Tuning the density of ScInSi2O7 (C2) through the biaxial strain in the (001) plane

To find the biaxial strain in the (001) plane at which ScInSi2O7 (C2) attains a density of 4.12 g/cm³, within 0.01 g/cm³, we performed a series of SevenNet-l3i5 calculations with SevenNet. Since runs are possible only at -2, -1, 0, +1 and +2 %, the answer is restricted to these values.

At 0 %, the initial run gives 4.08 g/cm³. It is known that stretching a crystal usually lowers its density. As the current result was too low, this pointed to -2 % as the next setting, and the run there gave 4.16 g/cm³. The straight line defined by the last two results crosses the target at approximately -1.0 %, so the next run was made at -1 %, the nearest available setting. It yields 4.12 g/cm³. The result is thus within the tolerance, and the search concluded after three runs in total.